This search looks for the share of W replaced by Nb that gives WTeS (R3m) a volume per atom of 21.611 Å³, to within 0.070 Å³. Each run is a PBE+D3(BJ) calculation in VASP. The possible settings are 0, 25, 50, 75 and 100 %. Values between them were not calculated.

The first run is made at 0 %. The result is 20.563 Å³. A result that is too low at an extreme setting leaves settings on one side only. The search therefore continued with 50 %. This run gave 21.169 Å³.

By a linear estimate, the target lies at about 86 %. The run is made at 75 %, the nearest possible setting. It yields 21.588 Å³. This is close enough to the target. The search took three runs in all.

The table below lists all runs described above, in the order in which they were made.

| share replaced (%) | volume per atom (Å³) |
|---|---|
| 0 | 20.563 |
| 50 | 21.169 |
| 75 | 21.588 |